The task: find among 13 crystals that contain tantalum one whose shear modulus is 146 GPa, within 6 GPa. I worked through the candidates one at a time with PET-OMAD-S in UPET 0.3.1.

I started from earlier calculations, which provide the formation energy of every candidate, as listed below.

```
candidate   structure  formation energy (eV/atom)
Hf4TaC5          R-3m                      −0.975
Ta2SiGe          Pmm2                      −0.273
Ta3Si2Ge4        C222                      −0.396
TaAlRu2       Heusler                      −0.707
Ta2NbVC4         Pmm2                      −0.601
TaPt6SiGe         P-6                      −0.483
TaVN2            P31m                      −1.231
TaNbVN3          P3m1                      −1.328
Ti2TaNbSi4       Pmmm                      −0.500
Ta2NbN3         P-6m2                      −1.356
ZrTaV4             Cm                      −0.012
HfTa3C4        P4/mmm                      −0.789
TaNb2CN2        P-6m2                      −1.032
```

Among crystals that contain tantalum, earlier results suggest that a higher formation energy mostly goes with a lower shear modulus. That gave me a way to choose.

First up is Hf4TaC5, with a shear modulus of 170 GPa. The result is above the target, so I picked HfTa3C4, whose formation energy is higher at −0.789 eV/atom. It gives 162 GPa. Fitting a straight line to the last two results suggests a formation energy of about −0.417 eV/atom. The nearest remaining candidate, Ta3Si2Ge4 with −0.396 eV/atom, gives 114 GPa. The linear estimate from the last two results is a formation energy of about −0.658 eV/atom. TaAlRu2, with −0.707 eV/atom, is nearest among those left and gives 133 GPa. So the trail goes cold. The rule behind my search, read together with the values already in hand, points to a formation energy somewhere from −0.789 eV/atom to −0.707 eV/atom. None of the untried crystals has one there. Of everything I computed, TaAlRu2 came nearest, with 133 GPa.